**Finding the strain along [010] under uniaxial stress that gives SrCa3Si8 (C222) the wanted volume per atom**

What we want is the strain along [010] under uniaxial stress at which SrCa3Si8 (C222) has a volume per atom of 20.966 Å³, give or take 0.010 Å³. To find it, we run r2SCAN calculations in GPAW. The runs available to us cover -3.6, -2.4, -1.2 and 0 %, and nothing in between.

Our first run is at 0 %, and it returns 21.247 Å³. Here is the reasoning. The value is too high, and stretching a crystal usually gives it more volume. Following that, we pick -2.4 % and get 21.074 Å³. If the change were linear, the target would be at about -3.9 %. Nearest to that is -3.6 %, and the run there gives 20.965 Å³. So we are within the tolerance of the target and can stop here.